## Finding the strain along [11-20] under uniaxial stress that gives SiC (R3m) a chosen mean nearest-neighbour distance

At what strain along [11-20] under uniaxial stress does the mean nearest-neighbour distance of SiC (R3m) come to 1.8720 Å, within 0.0007 Å? I answered this with PBEsol calculations in Quantum ESPRESSO. The calculations were limited to the settings -1.6, -0.8, 0, +0.8 and +1.6 %. Any answer therefore refers to one of these values rather than to a point in between.

The search began with a run at 0 %, giving 1.8845 Å.

It is known that stretching a crystal usually moves its atoms apart. As the result up to this point was too high, this pointed towards −1.6 %, which gave 1.8724 Å. The result is within the tolerance of the target, so the search finished after two runs.